Tuning the in-plane stress of In2SiGeO7 (Cm) by biaxial strain in the (010) plane

Target: an in-plane stress of 1.94 GPa for In2SiGeO7 (Cm), within 0.40 GPa. Setting varied: biaxial strain in the (010) plane. Method: SevenNet-l3i5 in SevenNet. Keep in mind that the calculations are available at -2, -1, +1 and +2 % and at no other settings.

We start at +2 %. This gives 3.80 GPa. At this point the result is too high. It is known that more stretching needs more tensile stress. Following that, the next run uses +1 %, and the value there is 1.87 GPa. This is acceptably close to the target of 1.94 GPa, so the search is complete.